Which share of S replaced by Se brings the mean nearest-neighbour distance of Mg2TeS (P-6m2) to 2.8519 Å, within 0.0040 Å? Calculations with PBE in VASP can answer this. Please keep in mind that only 0, 33.3, 66.7 and 100 % can be computed. Intermediate settings are not accessible.

At 0 %, the calculation gives 2.7772 Å.
With the first run at the end of the available range giving a value that is too low, all remaining settings lie on one side of it. Of these, 33.3 % is tried next and gives 2.7776 Å.
The direction was correct but the step too short, so I went on to 100 %, which gave 2.8533 Å.
This agrees with 2.8519 Å within the tolerance, so no further runs are needed.
Exactly 2.8519 Å would be expected at about 98.8 %, by interpolation between the runs.